# Dependence of the lattice parameter c of Bi3Se4 (R-3m) on the pressure and search for a target value

For Bi3Se4 (R-3m), the pressure is sought at which a lattice parameter c of 36.15 Å is obtained, with a tolerance of 0.06 Å. All runs were carried out with rev-vdW-DF2 in VASP 6.6.1. Runs are possible at 0, 0.5, 1, 1.5 and 2 GPa only, and no other settings were considered.

At 1.5 GPa, a value of 36.39 Å is obtained. It is known that pressure usually shortens the lattice parameters. With the value so far too high, 2 GPa was therefore calculated next, giving 36.13 Å. This result meets the target within the tolerance. The search was accordingly concluded, two runs having been made in all. An interpolation between the runs places the exact value of 36.15 Å at about 1.962 GPa.